Calculations (SevenNet-0, SevenNet) are used to find at which share of N replaced by C the lattice parameter a of Si3N4 (I-43d) equals 6.485 Å, to within 0.003 Å. The available settings are limited to 0, 3.12, 6.25 and 12.5 %.

The first run is made at 12.5 %. Result: 6.536 Å. The first run was made at an end of the available range and gave a value that was too high, so only settings on one side remain. 6.25 % was run next and gave 6.508 Å. By a straight line through the two latest results, the target lies at about 1.1 %. The run at 0 %, nearest to it, gives 6.483 Å. The result lies within the tolerance of the target, so the search was ended after three runs.

The runs described above are tabulated below in order of execution.

```
share replaced (%)  a (Å)
12.5                6.536
6.25                6.508
0                   6.483
```